Finding the share of Ga replaced by Al at which Ga4FeCo3 (P4/mmm) reaches a set lattice parameter c

We look for the share of Ga replaced by Al that brings the lattice parameter c of Ga4FeCo3 (P4/mmm) to 11.3330 Å, within 0.0010 Å, calculating each setting with PBEsol in the unnamed plane-wave code. The settings available for the runs are 0, 6.25, 12.5 and 25 %, and no others.

The search opens with a run at 6.25 %, which gives 11.3480 Å. Too high so far. To learn which way to move, we add a run at 25 %, which gives 11.3327 Å. That is within the tolerance, and the search ends after two runs.